## Determination of the biaxial strain in the (110) plane that yields a prescribed in-plane stress in Sn (I4/mmm)

The aim is an in-plane stress of -0.92 GPa for Sn (I4/mmm), with a tolerance of 0.09 GPa. The required biaxial strain in the (110) plane is located by a series of LDA calculations in SIESTA. The settings considered here are restricted to -2.4, -1.2, +1.2 and +2.4 %.

An initial run is made at +1.2 % and results in 0.60 GPa. It is known that more stretching needs more tensile stress. With the current value too high, the calculation was therefore repeated at -1.2 %, which yielded -0.66 GPa.

Although the value moved toward the target, it did not reach it, and the search is continued at -2.4 %, which gives -0.91 GPa. This lies within the tolerance, and the search was concluded after three runs.

The following table gathers every run reported here, in order of execution.

| strain (%) | in-plane stress (GPa) |
|---|---|
| 1.2 | 0.60 |
| -1.2 | -0.66 |
| -2.4 | -0.91 |